# Searching crystals of space group P-3m1 for a chosen transverse speed of sound

We want to find, among 10 crystals of space group P-3m1, a crystal whose transverse speed of sound is 3.046 km/s, allowing 0.100 km/s. The transverse speed of sound is calculated for one candidate after another with PBE in VASP 6.6.1.

The following table lists the mean nearest-neighbour distance for each candidate, taken from earlier calculations.

```
candidate  mean nearest-neighbour distance (Å)
ScGa2InO6                                2.005
Cs2SnF6                                  2.283
MgPb2Se2S                                2.899
HfMoN2                                   2.231
YScAl2O6                                 1.937
MgCu2N2                                  2.032
Hf2P2S                                   2.598
CaMg2Sb2                                 2.951
CaMg2As2                                 2.748
ScAl2InO6                                1.942
```

We are guided by earlier results for crystals of space group P-3m1, in which those with a larger mean nearest-neighbour distance mostly show a lower transverse speed of sound.

The first candidate is YScAl2O6, and its transverse speed of sound comes out as 4.679 km/s.

Too high. The next candidate, Hf2P2S, has a larger mean nearest-neighbour distance of 2.598 Å and gives 1.894 km/s.

Treating the last two results as lying on a straight line, we expect the target near a mean nearest-neighbour distance of 2.325 Å. We take Cs2SnF6, whose mean nearest-neighbour distance of 2.283 Å is closest, and get 1.346 km/s.

Contrary to the rule of thumb, Cs2SnF6 took us further from the target. The mean nearest-neighbour distance alone does not decide the outcome, and we carry on. We are below the target, so we move to a smaller mean nearest-neighbour distance and take ScAl2InO6 (1.942 Å). The result is 4.476 km/s.

If we draw a straight line through the last two results, the target falls at a mean nearest-neighbour distance of roughly 2.098 Å. The closest candidate left is MgCu2N2, at 2.032 Å, which yields 3.005 km/s.

With this crystal the target of 3.046 km/s is met, and the search ends after five runs.